Which of 10 sheets that contain iodine has a density of states near the Fermi level of 0.60 states/eV per atom, within 0.02 states/eV per atom? The density of states near the Fermi level is calculated with rev-vdW-DF2 in VASP 6.6.1, one candidate at a time. For each candidate, the mean nearest-neighbour distance from earlier calculations is given in the table.

```
candidate	form	mean nearest-neighbour distance (Å)
Fe2AsI	single layer	2.4960
FeCuI4	2 layers	2.7310
CoI2	single layer	2.6476
FeI2	parallel, I over a deeper I	2.8030
MoPI	single layer	2.5630
CoNiI4	single layer	2.6564
FeCoPI	3 layers	2.2465
TaInPI	2 layers	2.6184
LiFeI4	single layer	2.7730
CoNiAsI	4 layers	2.3337
```

Earlier results for sheets that contain iodine show that those with a larger mean nearest-neighbour distance mostly have a higher density of states near the Fermi level. This trend guides the choice of candidates.

The first candidate is FeCuI4, with a density of states near the Fermi level of 1.03 states/eV per atom.

The result exceeds the target. The next candidate therefore has a smaller mean nearest-neighbour distance: CoNiAsI (2.3337 Å), which gives 0.88 states/eV per atom.

The value is too high, so we turn to FeCoPI, whose mean nearest-neighbour distance is smaller at 2.2465 Å. Its result is 0.61 states/eV per atom.

The crystal matches the target value 0.60 states/eV per atom within the tolerance, which ends the search.